**Searching among crystals that contain indium for a target formation energy**

Which of 12 crystals that contain indium has a formation energy of -2.6419 eV/atom, within 0.0900 eV/atom? The formation energy is calculated for one candidate at a time with PBEsol in Quantum ESPRESSO 7.5.

The volume per atom of each candidate is known from earlier calculations and is listed in the following table.

| candidate | volume per atom (Å³) |
|---|---|
| AlGaInN3 (Imm2) | 12.3 |
| In4Au3Sn2 (P-3m1) | 23.6 |
| In4Sb3P (Pmm2) | 32.0 |
| YAl2Ga4InN8 (Cm) | 12.3 |
| Sc3Zn2InO8 (R-3m) | 12.0 |
| Nb6InSn (P-4m2) | 18.1 |
| Y2ScInN4 (R-3m) | 13.1 |
| AlGaIn2Se6 (R3) | 22.9 |
| GaInO2 (P6_3/mmc) | 12.7 |
| Al2Ga2InSb5 (Imm2) | 29.9 |
| Y3Sc2InN6 (P-3m1) | 12.9 |
| LiIn2CuF8 (C2/m) | 13.0 |

Earlier results for crystals that contain indium show that those with a larger volume per atom mostly have a higher formation energy. This tendency guides the choice among the candidates. Starting with YAl2Ga4InN8, we obtain a formation energy of -0.8054 eV/atom. The value exceeds the target, so we turn to a smaller volume per atom and calculate Sc3Zn2InO8 (12.0 Å³), which yields -2.6302 eV/atom. This crystal is therefore the one that was sought, and the search ends after two runs.